### Tuning the electron affinity of LiF (rock salt) by thickness of a film with (110) faces

At which thickness of a film with (110) faces does the electron affinity of LiF (rock salt) come to 1.091 eV, within 0.001 eV? We answer this with PBE+D3(BJ) calculations in Quantum ESPRESSO 7.5. Structural relaxation had been carried out with r2SCAN before the present calculations. Calculations are available only at 4.3, 7.2, 10.1 and 12.9 Å.

A first run at 10.1 Å returns 1.094 eV. The result lies above the target. To establish the direction, a second run at 4.3 Å is needed, and it gives 1.191 eV. The direction of the last step was wrong. The run at 12.9 Å, on the opposite side, yields 1.092 eV. The result meets the target of 1.091 eV within the tolerance, ending the search after three runs.

The table below lists every run described above, in chronological order.

| thickness (Å) | electron affinity (eV) |
|---|---|
| 10.1 | 1.094 |
| 4.3 | 1.191 |
| 12.9 | 1.092 |